For Si2Ge7Sn (R3m), the biaxial strain in the (0001) plane that gives a volume per atom of 22.735 Å³ within 0.070 Å³ is determined with PET-MAD-S 1.6, using UPET. Only the settings -2, -1, 0, +1 and +2 % are available for runs.

The initial calculation is performed at 0 % and yields 23.490 Å³.

Because stretching a crystal usually gives it more volume, and the value so far is too high, the search was moved to −2 %. A value of 22.784 Å³ was found.

The target of 22.735 Å³ is thereby met within the tolerance. No further runs are needed.